## Searching crystals of space group P4/mmm for a crystal with a given formation energy

One candidate at a time, r2SCAN calculations in GPAW give the formation energy of 9 crystals of space group P4/mmm, until one reaches -3.246 eV/atom within 0.100 eV/atom.

For each candidate, the mean nearest-neighbour distance is already known from earlier calculations:

| candidate | mean nearest-neighbour distance (Å) |
|---|---|
| ZnHgSeS | 2.7128 |
| CaMgS2 | 2.7430 |
| TiNb2N3 | 2.1537 |
| VWSi2Ge2 | 2.5663 |
| Sr2TiNbO6 | 2.1352 |
| ZrTaPb2O6 | 2.1931 |
| Ta3Si5 | 2.7238 |
| TaNbP2 | 2.5280 |
| Sr2ScNbO6 | 2.1305 |

Earlier results for crystals of space group P4/mmm show that those with a larger mean nearest-neighbour distance mostly have a higher formation energy. The search uses this to choose the next candidate.

1. The first candidate is Ta3Si5, with a formation energy of 0.165 eV/atom.
2. The result is too high, so the next candidate has a smaller mean nearest-neighbour distance: Sr2TiNbO6, with 2.1352 Å. It gives -3.290 eV/atom.

This crystal meets the target of -3.246 eV/atom, found after two runs.